# Finding the biaxial strain in the (0001) plane that gives WMoS4 (P-3m1) a chosen band gap

For WMoS4 (P-3m1), the question is which biaxial strain in the (0001) plane brings the band gap to 0.718 eV within 0.005 eV. Calculations with LDA in GPAW were used to find out. Before these calculations, the structures were relaxed using a different method, PBE+D3(BJ). The calculations were limited to the settings -3, -2, -1 and 0 %. Any answer therefore refers to one of these values rather than to a point in between.

At -1 %, the first calculation gives 0.731 eV. This is too high, and one run does not show which way to go, so a second run was made at 0 %. It gives 0.706 eV. The search found no setting within the tolerance. The results for -1 % and 0 %, which are neighbours, lie on either side of the target of 0.718 eV. Of these, 0 % is closer, with 0.706 eV. By linear interpolation, the target would be reached at about -0.5 %.